Screening of crystals of space group I4/mcm that contain germanium for mean nearest-neighbour distance

This memo describes a search among 8 crystals of space group I4/mcm that contain germanium for one with a mean nearest-neighbour distance of 2.4779 Å, within 0.0070 Å. Candidates are calculated one by one with PBEsol in VASP. Each candidate is listed below together with its known mean atomic mass.

```
candidate  mean atomic mass (u)
CoGe2                     68.06
Ta5Ge3                   140.33
V5Ge3                     59.08
Nb5Ge3                    85.30
Pd3Ge                     97.97
ZnGeTe2                   98.30
GeS2                      45.58
FeGe2                     67.03
```

Earlier results for crystals of space group I4/mcm that contain germanium show that those with a higher mean atomic mass mostly have a larger mean nearest-neighbour distance. This guides the choice of the next candidate.

Starting with Pd3Ge, the calculation yields a mean nearest-neighbour distance of 2.5367 Å.

With the result too high, a candidate with a lower mean atomic mass is selected, namely CoGe2 at 68.06 u. It yields 2.4805 Å.

This is the crystal that was sought, and the search ends.